We seek the strain along [010] under uniaxial stress at which TiO2 (C2/m) has a volume per atom of 11.752 Å³. A deviation of 0.006 Å³ is accepted. The volume per atom is calculated with PBEsol, using GPAW. The choice of setting is limited. A run can be made at -3, -2, -1 and 0 % only.

The first run, at 0 %, gives 11.877 Å³. So far the result is too high. It is known that stretching a crystal usually gives it more volume. The search therefore moves to -2 %. The value there is 11.790 Å³.

A straight line through the last two runs reaches the target at about -2.9 %. The nearest available setting is -3 %. It gives 11.748 Å³. This lies within the tolerance of the target, so the search ends.